## Matching a target change in volume per atom within point defects in crystals that contain lanthanum

Goal: among 9 point defects in crystals that contain lanthanum, one with a change in volume per atom of −2.81 %, within 0.20 %. Candidates run one by one with PBEsol in CP2K 2026.2. Distance to the site's neighbours for each candidate, from earlier calculations:

\begin{tabular}{lrrr}
\hline
candidate & crystal structure & defect & mean distance to neighbours (Å) \\
\hline
LaY3Se4 & Pm-3m & Lu-doped, cell of 32 atoms & 2.77 \\
LaTiSi2 & Pmc2\_1 & 12.5\% Nb & 2.67 \\
LaPd2Sb2 & P4/nmm & 25\% Pb & 2.74 \\
La3Al11 & Immm & 16.7\% Hf & 3.35 \\
La2TaNbO8 & C2 & Y-doped, cell of 24 atoms & 2.40 \\
KLaTa2O6 & Fm-3m & 8.33\% F & 2.13 \\
LaSn3 & Cu3Au type & As-doped, cell of 32 atoms & 3.35 \\
LaRh3B & Pm-3m & 25\% Al & 2.33 \\
La2BiO2 & I4/mmm & 10\% C & 2.36 \\
\hline
\end{tabular}

In earlier results for point defects in crystals that contain lanthanum, the change in volume per atom is mostly smaller when the distance to the site's neighbours is larger. This is used to pick candidates.

The first candidate, LaTiSi2 with 12.5% Nb, gives −0.05 %. The result is too high, so La3Al11 with 16.7% Hf follows, its distance to the site's neighbours larger at 3.35 Å. Result −2.87 %. That meets the target. The search ends with this crystal after two runs.